Goal: among 11 crystals that contain boron, find one with a minimum direct gap of 3.95 eV (tolerance 0.10 eV). Each candidate is calculated separately in SIESTA at the vdW-DF-C09 level.

Known mean atomic masses of the candidates:

| candidate | structure | mean atomic mass (u) |
|---|---|---|
| Al2GaB3N6 | Cm | 20.01 |
| BPS4 | I222 | 28.34 |
| GaBP2 | R3m | 35.62 |
| GaB3PN3 | Cm | 21.89 |
| GaBP2 | P3m1 | 35.62 |
| BN | R3m | 12.41 |
| AlBO3 | R-3c | 17.16 |
| ScBN2 | R3m | 20.95 |
| BN | P6_3/mmc | 12.41 |
| AlBN2 | R3m | 16.45 |
| BP | wurtzite | 20.89 |

Guide for the choice: in earlier results for crystals that contain boron, a higher mean atomic mass mostly comes with a smaller minimum direct gap.

1. The first calculation, for BP, gives 2.74 eV.
2. To bring the value up, AlBN2 is chosen (mean atomic mass 16.45 u, lower). Result: 3.91 eV.

Search ends at AlBN2, which gives 3.91 eV.